### Finding the biaxial strain in the (001) plane that gives Si2Ge2SnC (Imm2) its wanted density

The task: find the biaxial strain in the (001) plane that gives Si2Ge2SnC (Imm2) a density of 4.89 g/cm³, within 0.01 g/cm³. We use PBEsol in VASP 6.6.1. Only the settings -1, 0, +1 and +2 % are available for a run, and the search stays within them.

The search begins at 0 %, which gives 4.83 g/cm³. So far the value is too low. We know that stretching a crystal usually lowers its density. This points to −1 % as the next setting, and it yields 4.89 g/cm³. That is close enough to the target of 4.89 g/cm³, and the search ends here.